# How to search crystals of space group P3m1 for a target Debye temperature

Which of these 12 crystals of space group P3m1 has a Debye temperature of 337.41 K, to within 20.00 K? To find out, we calculate the Debye temperature for one candidate at a time, using PET-OMat-S in UPET.

Here are the candidates together with their volumes per atom, taken from earlier calculations.

| candidate | volume per atom (Å³) |
|---|---|
| Al3BiSbP | 27.8 |
| Ta2WMoP4 | 15.2 |
| CoNi2Cu | 11.0 |
| B3SbAsP | 14.7 |
| Ga8Sb7P | 28.8 |
| CuAg2Sn | 18.6 |
| Co3Ni4Ge4 | 12.4 |
| Ti4MoAs4C | 15.5 |
| Mg4SiGeO8 | 11.1 |
| AlGa3P2N2 | 16.0 |
| La2MgAu2Sn | 26.8 |
| TiMoGe | 16.8 |

Earlier results for crystals of space group P3m1 show that those with a larger volume per atom mostly have a lower Debye temperature. We can use this to guide our choice among the candidates. Our first choice is Al3BiSbP, and the calculation gives 276.50 K. Too low, so next comes CuAg2Sn with a smaller volume per atom of 18.6 Å³, giving 132.83 K. The result for CuAg2Sn moved away from the target, against the rule of thumb. So the volume per atom is not all that matters here. We continue the search. Since the value is too low, a crystal with a smaller volume per atom is chosen next. This is CoNi2Cu, with 11.0 Å³, and it gives 433.30 K. From a straight line through the two most recent results, we aim for a volume per atom of about 13.4 Å³. The nearest candidate left is Co3Ni4Ge4, at 12.4 Å³, and the calculation gives 349.21 K. This matches the target of 337.41 K, so this crystal is the one we were looking for. The search took four runs.